Here the strain along [001] under uniaxial stress is varied until the uniaxial stress of Ba2TaBiO6 (Fm-3m) comes to −4.373 GPa, allowing 0.400 GPa either way. Each run is a PET-MAD-S 1.6+D3(BJ) calculation in UPET 0.3.1. The set of settings is fixed at -1.5, -0.75, +0.75 and +1.5 %, and runs outside that set are not possible.

The first run, at −0.75 %, gives −2.032 GPa. Here it helps to recall that more stretching needs more tensile stress. The value is currently too high, so the next run uses −1.5 % and gives −4.207 GPa. That is within tolerance of the target, so the search stops here.